We searched for the biaxial strain in the (0001) plane that brings the mean nearest-neighbour distance of GaIn3Se3S (P3m1) to 2.61 Å within 0.01 Å, calculating each setting with PBE+D3(BJ) in VASP. Calculations are available only at -2.4, -1.2, 0, +1.2 and +2.4 %, so the answer is limited to these settings.

The search began at 0 %, where the value is 2.58 Å. Given that stretching a crystal usually moves its atoms apart, a value that is too low points toward +1.2 %, and the run there gave 2.59 Å.

A straight line through the last two runs reaches the target at about +3.6 %. The nearest available setting is +2.4 %, which gives 2.61 Å. This lies within the tolerance around the target of 2.61 Å, so the search ends after three runs.